# Which biaxial strain in the (001) plane gives InBN2 (P-4m2) the wanted minimum direct gap

Problem: at which biaxial strain in the (001) plane does the minimum direct gap of InBN2 (P-4m2) reach 1.939 eV, within 0.004 eV? I answer this with HSE06@PBE calculations in GPAW. Before these calculations, I relaxed the crystal structures with PBEsol. Runs are only possible at -3, -2, -1 and 0 %.

The first run, at 0 %, gives 1.961 eV.
Starting from the extreme setting gave a value that is too high, so I move inward to -2 %. The result is 1.914 eV.
I draw a straight line through the last two results. It meets the target near -0.9 %, so I run at -1 %, the closest setting, and get 1.941 eV.
This satisfies the tolerance, so no further run is needed.